Si5GeN8 (R-3m): adjusting pressure to reach a set minimum direct gap

This search aimed to find the pressure that brings the minimum direct gap of Si5GeN8 (R-3m) to 2.41 eV, within 0.01 eV. All runs used PBE in VASP. Runs were only possible at 0, 1.5, 3 and 6 GPa.

The first run, at 0 GPa, gave 2.39 eV. After the first run at the end of the range gave too low a value, the only settings left were on one side of it. We ran 3 GPa next. The result was 2.43 eV. The last two runs, joined by a straight line, pointed to about 1.5 GPa. The next run was at 1.5 GPa, the nearest available setting, and gave 2.41 eV. The value was within the tolerance, so we stopped after three runs.

The following table lists the runs in the order in which they were done.

| pressure (GPa) | minimum direct gap (eV) |
|---|---|
| 0 | 2.39 |
| 3 | 2.43 |
| 1.5 | 2.41 |